Using CP2K with PBE+D4, we determine the biaxial strain in the (11-20) plane at which the density of GaP (R-3m) comes to 4.10 g/cm³, allowing a tolerance of 0.01 g/cm³. Runs are limited to -1, 0, +0.5 and +1 %, and no intermediate settings are available.

Starting at 0 %, we obtain 4.14 g/cm³. Physically, stretching a crystal usually lowers its density. As the value so far is too high, the next run was made with +0.5 %, which yields 4.10 g/cm³. This agrees with the target of 4.10 g/cm³ within the tolerance, and the search ends after two runs.